To find which of 8 crystals of two elements reaches a density of 3.07 g/cm³ (within 0.40 g/cm³), I calculated candidates one after the other using SCAN in GPAW. The mean atomic mass was already known for every candidate, as listed below.

```
candidate	structure	mean atomic mass (u)
ZnO	wurtzite	40.69
NbW	rock salt	138.37
TaRu	CsCl type	141.01
ZnS	wurtzite	48.72
AlO	CsCl type	21.49
FeSi2	P4/mmm	37.34
SiC	P6_3mc	20.05
WCl6	R-3	56.65
```

For crystals of two elements, previous results suggest that the mean atomic mass and the density mostly rise together. Candidates with a higher mean atomic mass should therefore have a higher density, and I chose on that basis.

Starting with ZnO, I got a density of 5.76 g/cm³. That is too high, so the next candidate needed a lower mean atomic mass: SiC, with 20.05 u. It gave 3.21 g/cm³. That matches the target of 3.07 g/cm³, so the search among the crystals ended here after two runs.